**A crystal with a given density among crystals that contain silicon**

Which of 11 crystals that contain silicon has a density of 12.00 g/cm³, within 0.30 g/cm³? The density is calculated with r2SCAN in VASP, one candidate at a time. Known values of the mean atomic mass for the candidates are listed here.

| candidate | structure | mean atomic mass (u) |
|---|---|---|
| TiSi3C4 | P3m1 | 22.5 |
| Ti4NbW2MoSi8 | Amm2 | 60.8 |
| NiPt4WMoSi5 | Pm | 104.9 |
| TiSi2GeO8 | Immm | 25.4 |
| SiC5 | P3m1 | 14.7 |
| Si5Ge4C | R3m | 44.3 |
| NiPd3Pt4Si8 | Pm | 86.4 |
| CoNi7Si4Ge4 | Pm | 54.5 |
| Si3CN4 | Pm | 19.0 |
| MgZnSi2O6 | Cm | 24.2 |
| ZnCdSiGeO6 | R3 | 37.4 |

For crystals that contain silicon, earlier results link mean atomic mass and density: where the mean atomic mass is higher, the density is mostly higher. This trend guides the choice.

Starting with NiPd3Pt4Si8, the density comes out as 9.83 g/cm³.

This is too low, so the next candidate has a higher mean atomic mass: NiPt4WMoSi5, at 104.9 u. It gives 11.88 g/cm³.

Its value matches the target of 12.00 g/cm³ within the tolerance, so this is the crystal we were looking for.